Finding the biaxial strain in the (0001) plane that gives TaNbAg2O6 (R3) the wanted density

Problem: at which biaxial strain in the (0001) plane does the density of TaNbAg2O6 (R3) reach 8.33 g/cm³, to within 0.02 g/cm³? We answer this with PBEsol calculations in VASP. Keep in mind that calculations are available only at -3, -1.5, 0, +1.5 and +3 %, so the answer has to be one of these settings.

We start at 0 % and obtain 8.13 g/cm³.

So far the result is too low. Recall that stretching a crystal usually lowers its density. Following that, we try -1.5 % next and obtain 8.23 g/cm³.

A straight line through the last two runs reaches the target at about -3.0 %. The nearest available setting is -3 %, which gives 8.34 g/cm³.

That is close enough to the target of 8.33 g/cm³, and the search ends after three runs.